Which of 8 cerium-doped crystals that contain oxygen has a change in volume per atom of 3.1 %, within 0.2 %? The change in volume per atom is calculated with r2SCAN in the unnamed plane-wave code, one candidate at a time.

Earlier calculations already provide the distance to the site's neighbours for each candidate. These values are:

\begin{tabular}{lrrr}
\hline
candidate & crystal structure & defect & mean distance to neighbours (Å) \\
\hline
Y2O3 & Ia-3 & Ce-doped, cell of 40 atoms & 2.377 \\
ZrO2 & P2\_1/c & Ce-doped, cell of 24 atoms & 2.275 \\
BaTiO3 & Amm2 & Ce-doped, cell of 30 atoms & 2.741 \\
Ta2O5 & C2/c & Ce-doped, cell of 42 atoms & 2.235 \\
TiO2 & P4\_2/mnm & Ce-doped, cell of 24 atoms & 2.208 \\
HfO2 & P2\_1/c & Ce-doped, cell of 24 atoms & 2.271 \\
SrTiO3 & cubic perovskite & Ce-doped, cell of 40 atoms & 2.126 \\
Al2O3 & Pbcn & Ce-doped, cell of 40 atoms & 2.292 \\
\hline
\end{tabular}

Among cerium-doped crystals that contain oxygen, a larger distance to the site's neighbours has mostly gone with a smaller change in volume per atom in earlier results, and the search uses this as a guide.

For Ce-doped SrTiO3, the first candidate, the change in volume per atom comes out at 5.3 %. Above target, so the search moves to Ce-doped HfO2, with a larger distance to the site's neighbours (2.271 Å), and obtains 3.3 %. This crystal fits the requirement within the tolerance, which completes the search after two runs.